The question here is which strain along [0001] under uniaxial stress sets the uniaxial stress of Mg5ZnTe6 (P-31m) to -0.75 GPa, within 0.20 GPa, and we answer it with PET-MAD-S 1.6 calculations in UPET. Only the settings -2, -1, +1 and +2 % are open to calculation.

A first calculation at +2 % gives 1.68 GPa. The current result is too high. It is known that more stretching needs more tensile stress. The search accordingly steps to +1 %, where the value becomes 0.88 GPa. From a linear estimate through the last two runs, the target lies at about -1.0 %. The closest setting we can use is -1 %, which gives -0.78 GPa. The run at -1 % gives -0.78 GPa, which meets the target of -0.75 GPa. The search takes three runs.